The question was at which pressure the change in volume per atom of Pd (fcc) would be -4.97 %, with a tolerance of 0.30 %. It was answered by runs with PET-MAD-S 1.6 in UPET. The runs were restricted to the following settings: 5, 10, 15 and 20 GPa.

At 20 GPa, the starting point, the result was -8.27 %.
The first run, at an extreme setting, had fallen short of the target. With only one direction open, 10 GPa came next. Its result was -4.80 %.
This was within the tolerance, and the search ended.